We want the strain along [001] under uniaxial stress at which CdTe (zinc blende) has a band gap of 1.013 eV, give or take 0.005 eV. The runs below use rSCAN in VASP 6.6.1. You can't pick an arbitrary value here. Runs are possible only at 0, +1.2, +2.4 and +3.6 %.

At 0 % the result is 1.103 eV. Too high on the first try, and that try was already at one end of the range. So the remaining candidates all lie on one side, and the next run uses +2.4 %, giving 1.046 eV. Fitting a straight line to the last two runs suggests +3.8 %. The closest setting on offer is +3.6 %, and the result is 1.012 eV. That meets the target within the tolerance, and the search ends here.